**Locating the pressure that yields a desired lattice parameter c for VO (I4/mmm)**

For VO (I4/mmm), we vary the pressure until the lattice parameter c matches 4.2332 Å to within 0.0030 Å, calculated with PBE in Quantum ESPRESSO. The accessible settings are restricted to 0, 2, 4 and 8 GPa.

A first calculation at 0 GPa returns 4.2589 Å. 4 GPa is chosen next because the value is too high and pressure usually shortens the lattice parameters. This run gives 4.2318 Å. This value falls inside the tolerance, which concludes the search.